One at a time, 9 crystals of four elements are calculated with PBEsol in VASP 6.6.1 until one shows a Young's modulus of 69 GPa, within 3 GPa. Listed below is the mean nearest-neighbour distance of each candidate, taken from earlier calculations.

```
candidate   structure  mean nearest-neighbour distance (Å)
MgTiIn2N4       P-6m2                                 2.07
Ga4SbAs2P       P-42m                                 2.44
AlIn3Sb2P2       Cmm2                                 2.54
AlGa4As2P3        R3m                                 2.37
Zn5TeSeS3         R3m                                 2.37
GaIn2AsN2        Imm2                                 2.11
TaAlPb2O6      P4/mmm                                 2.08
BaCaLi2As2      P-3m1                                 2.81
Rb3KZnP2          R3m                                 2.86
```

Among crystals of four elements, a larger mean nearest-neighbour distance has mostly gone with a lower Young's modulus in earlier results, and this guides the search.

First comes AlGa4As2P3, with a Young's modulus of 119 GPa. Too high a result calls for a larger mean nearest-neighbour distance, and AlIn3Sb2P2, with 2.54 Å, gives 68 GPa. Since this is within the tolerance of the target value, this crystal is the one that was looked for, found after two runs.